Picking a candidate from crystals of space group R3m by effective hole mass

Among 15 crystals of space group R3m, we want one whose effective hole mass is 2.6 mₑ, within 0.1 mₑ. The effective hole mass is calculated for each candidate in turn, with PBEsol in SIESTA.

From earlier calculations, the candidates have the following values of minimum direct gap:

```
candidate    minimum direct gap (eV)
Mg5Se2S3                        2.63
AlGaSbP                         0.43
ScBN2                           2.58
Mg2ZnCd2Te5                     1.22
ZnCd3Se2S2                      0.71
Zn4PbTe5                        1.23
MgZn4HgS6                       1.09
LaTlAsCl                        2.12
Mg2Hg3SeS4                      0.48
Tl3AsO3                         1.80
AlGaSbAs                        0.43
Al5As2P3                        2.15
Ga5In2P7                        1.06
MgAlInO4                        2.76
Li3Ag2BrCl4                     1.96
```

The choice is guided by earlier results for crystals of space group R3m, where a larger minimum direct gap usually came with a larger effective hole mass.

The first candidate is Mg5Se2S3, and its effective hole mass comes out at 0.7 mₑ. The result is below target, so a larger minimum direct gap is called for. MgAlInO4 has 2.76 eV and comes out at 2.5 mₑ. That matches the target of 2.6 mₑ, and the search ends with this crystal.